Calculations with MACE-MPA-0 in MACE seek the biaxial strain in the (001) plane at which the volume per atom of Pd5Pt3 (Cmm2) equals 15.299 Å³, within 0.030 Å³. The possible settings are -1, 0, +1 and +2 %. Values between them were not calculated.

At 0 %, the first result is 15.457 Å³. So far the value was too high. The search moved to −1 % because stretching a crystal usually gives it more volume. This run gave 15.310 Å³. This is within the tolerance, and the search ended.